Search for the pressure at which Al4GeC2 (R3m) reaches a target mean nearest-neighbour distance

Sought: the pressure at which Al4GeC2 (R3m) has a mean nearest-neighbour distance of 2.116 Å, within 0.002 Å. Calculated with PBE in CP2K. Runs are possible only at the following settings: 0, 1.5, 3 and 6 GPa.

At 0 GPa the result is 2.137 Å. The value so far is too high. Since pressure usually brings the atoms closer together, the next run uses 3 GPa, which gives 2.117 Å. The result is within the tolerance, and the search stops.